The question is which biaxial strain in the (010) plane gives Al2InN3 (Cm) a volume per atom of 12.38 Å³, within 0.03 Å³. It is answered by calculations with PBEsol, carried out in VASP 6.6.1. Calculations are available only at the following settings: 0, +1, +2 and +3 %.

The search begins at +1 %, which gives 12.19 Å³. It is known that stretching a crystal usually gives it more volume. With the current value too low, the next run therefore uses +3 % and returns 12.54 Å³. A linear estimate based on the last two runs gives about +2.1 %. Taking the nearest available setting, +2 %, the result is 12.36 Å³. The result agrees with the target of 12.38 Å³ within the tolerance, so the search stops here.